Finding a crystal with a given band gap among crystals that contain tin

The task was to identify, among 9 crystals that contain tin, a crystal with a band gap of 2.4 eV ± 0.1 eV. I calculated candidates one by one using LAK in VASP. I took the structures from an earlier relaxation at the HSE06 level. The table below lists the mean atomic mass of each candidate, which was already known.

```
candidate	mean atomic mass (u)
Cd2SnO4 (Pbam)	58.22
SnPb4TeSe4 (R3m)	139.10
Lu2SnTe (I-42d)	149.06
ZrSnO4 (I4_1md)	45.66
SiSn6O8 (F-43m)	57.89
Cd4SiSnO8 (P2/m)	51.74
SrSnO3 (I4/mcm)	50.87
Si3Sn3N8 (Pm)	39.46
Sr2TiSnO6 (I4/m)	43.78
```

To choose among the candidates, I rely on earlier results for crystals that contain tin, which show that those with a higher mean atomic mass mostly have a smaller band gap.

Starting candidate: SnPb4TeSe4, result 0.7 eV. Since the value falls short of the target, I took Cd2SnO4, whose mean atomic mass is lower at 58.22 u. The result was 1.4 eV. The result is below the target. Next came Si3Sn3N8, with a lower mean atomic mass of 39.46 u, which gave 2.4 eV. This crystal is the one I was looking for.